## Searching crystals of the Cu3Au type for a wanted Fermi velocity

The search covers 11 crystals of the Cu3Au type. Target: a Fermi velocity of 5.359 ×10⁵ m/s, within 0.400 ×10⁵ m/s. Each run is one WC calculation in SIESTA 5.4.2 for one candidate.

We already know the mean nearest-neighbour distance of every candidate from earlier calculations. Here they are.

| candidate | mean nearest-neighbour distance (Å) |
|---|---|
| TiAl3 | 2.80 |
| FePt3 | 2.73 |
| VZn3 | 2.65 |
| Ta3Ag | 2.91 |
| ZnAg3 | 2.83 |
| FeNi3 | 2.47 |
| Mn3Ge | 2.55 |
| AgW3 | 2.82 |
| Pt3Ru | 2.75 |
| Al3Ag | 2.86 |
| TiZn3 | 2.72 |

Earlier results for crystals of the Cu3Au type show that a larger mean nearest-neighbour distance mostly goes with a higher Fermi velocity. This guides the choice.

First candidate: Pt3Ru. Result: 3.364 ×10⁵ m/s.

This is too low. So the next crystal should have a larger mean nearest-neighbour distance. We take AgW3, with mean nearest-neighbour distance 2.82 Å. It gives 6.350 ×10⁵ m/s.

A straight line through the last two results puts the target at a mean nearest-neighbour distance of about 2.80 Å. Of the remaining candidates, TiAl3 comes nearest (2.80 Å). It gives 5.204 ×10⁵ m/s.

Result: TiAl3, with 5.204 ×10⁵ m/s. That meets the target. Runs used: three runs.